At which biaxial strain in the (0001) plane does LaCuO2 (R-3m) have a mean nearest-neighbour distance of 1.969 Å, to within 0.001 Å? We address this with HSE06 calculations in the unnamed plane-wave code. The set of possible settings was limited to -2.4, -1.2, 0, +1.2 and +2.4 %.

A first calculation at 0 % returns 1.967 Å. The result so far is too low. It is known that stretching a crystal usually moves its atoms apart. The next run therefore uses +1.2 %. It gives 1.969 Å. This is close enough to the target value of 1.969 Å. The search therefore ends.